SrCaCo2O4 (I4/mmm): density controlled by biaxial strain in the (110) plane

The question is which biaxial strain in the (110) plane gives SrCaCo2O4 (I4/mmm) a density of 4.829 g/cm³, allowing 0.007 g/cm³. It is settled by MACE-MPA-0 calculations in MACE. Of all possible settings, only -0.75, 0, +0.75 and +1.5 % are covered by calculations.

The first run, at +0.75 %, gives 4.872 g/cm³.

The value so far is too high. Since stretching a crystal usually lowers its density, the next setting is +1.5 %, on the side this points to. It gives 4.827 g/cm³.

That result meets the target of 4.829 g/cm³ within the tolerance, so no further runs are needed.